The question is which of 8 crystals of three elements has a minimum direct gap of 0.811 eV, within 0.100 eV. I calculated candidates one at a time using HSEsol in VASP 6.6.1. Structure relaxation was done earlier with HSE06, and I kept those structures here.

Known mean atomic mass of the candidates:

```
candidate	structure	mean atomic mass (u)
Cd6SeS5	P-62m	76.1
ZnMoO4	P2/c	37.6
ZnSiAs2	I-42d	60.8
Sc2GeTe4	I-4m2	96.1
Sr2HfSe4	I4/mmm	95.7
GeSiO3	cubic perovskite	29.7
Sr5TeSe4	I4/m	88.2
HfPb2Se4	I4/mmm	129.8
```

The choice follows a trend seen earlier among crystals of three elements, where a higher mean atomic mass mostly goes with a smaller minimum direct gap.

First candidate: ZnSiAs2, with 1.728 eV. Too high. I moved to Sr5TeSe4, whose mean atomic mass is higher at 88.2 u, and got 3.164 eV. For Sr5TeSe4 the value went the wrong way despite its mean atomic mass. The rule of thumb does not hold every time, and I carried on. Since the result is above the target, I picked HfPb2Se4, with a higher mean atomic mass of 129.8 u. Its result is 0.802 eV. That matches the target of 0.811 eV within the tolerance, so this crystal is the one, found after three runs.